The target is a mean nearest-neighbour distance of 2.551 Å for Al3Cu2Ag (Fmm2), with a tolerance of 0.002 Å, and the setting to be varied is the biaxial strain in the (001) plane. The calculations are done with PET-OMat-S in UPET. The calculations are possible at the settings -0.8, 0, +0.8 and +1.6 % and at no others.

As a starting point, a run at 0 % yields 2.536 Å. So far the value is too low. Since stretching a crystal usually moves its atoms apart, the next setting should lie on the side that corrects this, and +1.6 % was chosen. It gave 2.554 Å.

The target is enclosed by the runs at 0 % and +1.6 %. A calculation at +0.8 %, which lies between them, gives 2.545 Å. Since the target of 2.551 Å falls between the results for +0.8 % and +1.6 %, and these are neighbouring settings, no setting in between is available to try. Neither result is within the tolerance, so the search stops here. The better of the two is +1.6 %, with 2.554 Å, and interpolating linearly gives about +1.33 % as the point where the target would be met.